Among 11 films with (10-10) faces, one with a surface energy of 1.18 J/m² (tolerance 0.08 J/m²) is sought. The surface energy is calculated candidate by candidate using SevenNet-l3i5 in SevenNet. Earlier calculations give the following mean nearest-neighbour distance for the candidates:

\begin{tabular}{lrrr}
\hline
candidate & crystal structure & film & mean nearest-neighbour distance (Å) \\
\hline
TiSe(10-10) & NiAs type & 5.8 Å & 2.582 \\
AlAs(10-10) & wurtzite & 7.0 Å & 2.421 \\
CsTlI2(10-10) & P-3m1 & 13.5 Å & 3.545 \\
Sr(10-10) & hcp & 10.8 Å & 4.222 \\
CoSn(10-10) & P6/mmm & 10.5 Å & 2.569 \\
Ti4Al2CN(10-10) & P-3m1 & 7.8 Å & 2.235 \\
TiWN2(10-10) & P-3m1 & 4.9 Å & 2.076 \\
Hf2TaC3(10-10) & P-3m1 & 5.6 Å & 2.132 \\
ScGa2InO6(10-10) & P-3m1 & 5.7 Å & 1.961 \\
TiMoN2(10-10) & P-3m1 & 5.0 Å & 2.054 \\
MgZnSe2(10-10) & P6\_3mc & 10.6 Å & 2.462 \\
\hline
\end{tabular}

In earlier results for films with (10-10) faces, those with a larger mean nearest-neighbour distance have mostly had a lower surface energy. This trend, which holds for films with (10-10) faces, is used to guide the choice. Starting with Ti4Al2CN(10-10), the result is 2.01 J/m². Too high, so CoSn(10-10) is chosen next for its larger mean nearest-neighbour distance of 2.569 Å. Its result is 1.19 J/m². This is the crystal being sought, so the search ends here.